## Finding the biaxial strain in the (001) plane that gives a target density for MgZn2 (cubic Laves)

The aim is the biaxial strain in the (001) plane at which MgZn2 (cubic Laves) has a density of 5.49 g/cm³ (tolerance 0.01 g/cm³). Runs were done with PET-OMAD-S in UPET 0.3.1. Only -3, -2, -1 and 0 % can be run, and nothing in between.

A first run at -1 % yields 5.46 g/cm³. The last value is too low, and stretching a crystal usually lowers its density. The next setting is therefore -3 %, with a result of 5.55 g/cm³.

From a linear estimate the target lies at about -1.7 %, so next is -2 %, the closest available. It gives 5.51 g/cm³. Neither -2 % nor -1 % gets within the tolerance, although the two are neighbours and their results enclose 5.49 g/cm³. Closest: -2 % (5.51 g/cm³). If the value varied linearly between them, the target would be reached at about -1.6 %.